Finding a crystal with a chosen effective hole mass among crystals that contain magnesium

The task is to find, among 11 crystals that contain magnesium, a crystal with an effective hole mass of 2.770 mₑ to within 0.080 mₑ. Each candidate is calculated in turn with PBEsol in VASP. Values of the band gap from earlier calculations are available for all candidates and appear in the table that follows.

```
candidate	band gap (eV)
CsRbMgSe2 (P-4m2)	1.3
Mg3Zn3Cd2Te8 (Cmm2)	1.4
Mg6SeS5 (P-62m)	3.1
MgZnO2 (Ima2)	1.7
Sr4MgCdSi4O14 (P-4)	3.9
CaMg3H8 (Immm)	2.5
Mg3Zn3Cd2Se8 (Cmm2)	1.4
MgZnCd2S4 (P222_1)	1.7
Mg3HgTe2S2 (P3m1)	0.5
Mg3HgS4 (P-4m2)	1.8
MgCd2Se3 (Imm2)	1.1
```

For crystals that contain magnesium, earlier results indicate that the effective hole mass is mostly larger where the band gap is larger, and the search made use of this.

We begin with Mg3Zn3Cd2Te8, which gives 0.263 mₑ. The value falls short of the target, so the next candidate has a larger band gap. This is Sr4MgCdSi4O14, with 3.9 eV, and it gives 2.781 mₑ. This crystal therefore meets the target of 2.770 mₑ, which completes the search after two runs.